Which of 11 crystals of space group Imm2 has a formation energy of -1.2910 eV/atom, within 0.0600 eV/atom? To answer this, candidates are calculated one after another with PBE in the unnamed plane-wave code. The volume per atom of each candidate is known from earlier calculations and is listed in the table below.

| candidate | volume per atom (Å³) |
|---|---|
| Zr2SiGeO8 | 11.0 |
| Ti4TaCN4 | 10.0 |
| AlGa2As3 | 23.6 |
| BaRu2SnO6 | 12.9 |
| MnCoRu2 | 12.8 |
| ZrSi4Ge4C | 20.4 |
| Zn3Cu2O5 | 12.1 |
| Mg5Hg2Te6Se | 33.9 |
| Zn5TeSe3S | 24.0 |
| AlGa2P3 | 20.9 |
| YInN2 | 14.0 |

The next candidate was chosen using a trend from earlier results for crystals of space group Imm2: a larger volume per atom mostly goes with a higher formation energy.

1. Starting with AlGa2As3, the calculated formation energy is -0.3957 eV/atom.
2. The value lies above the target. The next candidate, YInN2, has a smaller volume per atom of 14.0 Å³ and gives -0.6652 eV/atom.
3. This is too high, so a crystal with a smaller volume per atom is next: Zr2SiGeO8, whose volume per atom is 11.0 Å³. It gives -2.6096 eV/atom.
4. The last two results give a linear estimate of about 13.0 Å³ for the volume per atom. Among the candidates left, BaRu2SnO6 is closest with 12.9 Å³, and its result is -1.3160 eV/atom.

This crystal meets the target within the tolerance, which ended the search after four runs.